A crystal with an electron affinity of 2.12 eV (tolerance 0.10 eV) is sought among 12 films with (100) faces. Each candidate is calculated in turn, using PBEsol in GPAW. From earlier calculations, the band gap is available for every candidate. These values are tabulated below.

| candidate | crystal structure | film | band gap (eV) |
|---|---|---|---|
| BaSeS3(100) | P2_1/m | 21.7 Å | 0.983 |
| ZrO2(100) | P4_2/nmc | 5.4 Å | 2.588 |
| KLaTiO4(100) | P4/nmm | 7.6 Å | 2.941 |
| SrCu2SiS4(100) | I-42m | 9.2 Å | 1.347 |
| Al2AsP(100) | Pmn2_1 | 3.9 Å | 2.022 |
| AlPS4(100) | I-4 | 8.3 Å | 1.932 |
| BaZnSO(100) | Cmcm | 5.9 Å | 2.009 |
| In3SbAs2(100) | I-4m2 | 6.6 Å | 0.155 |
| BaAl2Te4(100) | I422 | 16.9 Å | 1.669 |
| Zr3Hf2O10(100) | – | 9 Å, Hf at the surface | 3.232 |
| LiGaSeS(100) | Pmn2_1 | 5.8 Å | 1.930 |
| Ca3H2I4(100) | I4/mmm | 4.5 Å | 2.473 |

In earlier results for films with (100) faces, the electron affinity is mostly smaller where the band gap is larger. This was taken as a guide for the search among films with (100) faces.

Starting with In3SbAs2(100), an electron affinity of 4.55 eV is obtained. Above target, hence a candidate with a larger band gap: Al2AsP(100) (band gap 2.022 eV) gives 3.84 eV. Too high. Next is Zr3Hf2O10(100), whose band gap is larger (3.232 eV). Result: 2.01 eV. From a straight line through the latest two points, a band gap of about 3.159 eV is expected. KLaTiO4(100) (2.941 eV) is calculated next: 1.68 eV. Departure from the rule of thumb at KLaTiO4(100): the result moved away from the target. More than the band gap is involved. The search is continued. Since the result is too low, ZrO2(100) follows, its band gap being smaller at 2.588 eV. It gives 2.16 eV. With this result the search ends, since this crystal is the one being looked for.